The target is a band gap of 0.85 eV, within 0.08 eV. The candidates are 8 crystals of space group I-4m2 that contain nitrogen. One candidate at a time is calculated with PBE in FLEUR.

The mean atomic mass of each candidate is already known. The table lists it.

| candidate | mean atomic mass (u) |
|---|---|
| YSc2InN4 | 43.7 |
| Sc2AlN3 | 26.5 |
| MnMoN | 55.0 |
| W4SN | 130.2 |
| AlGa2N3 | 34.7 |
| Hf4C2N | 107.4 |
| Y2ScInN4 | 49.2 |
| MnN | 34.5 |

Earlier results for crystals of space group I-4m2 that contain nitrogen show a trend. Those with a higher mean atomic mass mostly have a smaller band gap. This guides the choice of candidate.

For Hf4C2N, the first candidate, the band gap is 0.00 eV.

The value is too low. The search moves to a lower mean atomic mass. For MnMoN, with 55.0 u, the result is 0.00 eV.

The result falls short. Next comes Sc2AlN3, with a lower mean atomic mass of 26.5 u. The calculation gives 2.10 eV.

The last two results, joined by a straight line, suggest a mean atomic mass of about 43.5 u. Among those left, YSc2InN4 (43.7 u) is closest, and it gives 0.80 eV.

This is the crystal sought. The search stops after four runs.